### A search of crystals that contain antimony for a prescribed minimum direct gap

Calculations with rSCAN in VASP are used to find, among 14 crystals that contain antimony, one with a minimum direct gap of 3.6 eV within 0.1 eV. Each calculation treats a single candidate. The geometries on which these values rest were obtained by relaxation with r2SCAN. The candidates are listed below with their mean atomic mass, which is known beforehand.

| candidate | structure | mean atomic mass (u) |
|---|---|---|
| Ga6SbAsP4 | C222 | 61.6 |
| GaSb | zinc blende | 95.7 |
| In3SbP2 | Imm2 | 88.0 |
| Al6Sb5As | Cm | 70.5 |
| Ga3SbAsP | Imm2 | 72.8 |
| Al7Sb3P4 | R3m | 48.4 |
| AlIn2Sb3 | P3m1 | 103.7 |
| CuSbS2 | Pnma | 62.4 |
| AlIn2SbP2 | P3m1 | 73.4 |
| B5SbAs2P2 | R3m | 38.8 |
| Rb2NaSbCl6 | Fm-3m | 52.8 |
| BSbO4 | I-4 | 32.8 |
| K2TaSbO6 | P4/mmm | 47.7 |
| InAlSb2 | P3m1 | 96.3 |

In earlier results for crystals that contain antimony, the mean atomic mass and the minimum direct gap mostly move in opposite directions, a higher mean atomic mass corresponding to a smaller minimum direct gap. This trend directs the search. For InAlSb2, the first candidate, the calculation gives 0.8 eV. This is too low, so a crystal with a lower mean atomic mass is taken next: B5SbAs2P2, with a mean atomic mass of 38.8 u. It gives 1.9 eV. The result falls short of the target. The next candidate is therefore BSbO4, whose mean atomic mass is lower at 32.8 u. Its result is 3.7 eV. The crystal thus meets the target of 3.6 eV, and no further candidate is examined.